### Setting the mean nearest-neighbour distance of BiO2 (P4_2/mnm) by variation of pressure

Task: find the pressure at which BiO2 (P4_2/mnm) has a mean nearest-neighbour distance of 2.2190 Å (tolerance 0.0030 Å). Calculations are run with LAK in VASP. Calculations can be carried out at 0, 2, 4 and 8 GPa and at no other settings.

The first run is made at 0 GPa. Result: 2.2460 Å. The value so far is too high. Since pressure usually brings the atoms closer together, the next setting was taken on the side this indicates: 4 GPa, which gave 2.2172 Å. This is within the tolerance, and the search ends. Interpolation between the runs puts the exact value of 2.2190 Å at about 3.75 GPa.